I search 9 crystals that contain magnesium for a maximum atomic spin moment of 7.00 μB, within 0.20 μB, calculating each candidate in turn with PBE+U in VASP. From earlier calculations I already have the volume per atom for every candidate:

| candidate | volume per atom (Å³) |
|---|---|
| Mg2MnOsO6 (P2_1/c) | 10.56 |
| MgNi11O16 (C222) | 10.17 |
| NaMgNiF6 (P-31c) | 11.69 |
| Mg4MnO5 (P3m1) | 12.57 |
| MgFe2F8 (I422) | 11.74 |
| GdMg9Pb4 (I4/mcm) | 26.28 |
| GdMg2Pt9 (P4/mbm) | 17.83 |
| RbMgNiF6 (Imma) | 15.08 |
| MgFeCuF6 (P321) | 12.04 |

For crystals that contain magnesium, earlier results link a larger volume per atom to a larger maximum atomic spin moment in most cases. I pick candidates with this in mind.

I start with MgNi11O16, which gives 1.78 μB.

Too low, so I move to a larger volume per atom and pick GdMg9Pb4 (26.28 Å³). The result is 7.10 μB.

That matches the target of 7.00 μB within the tolerance, and I stop after two runs.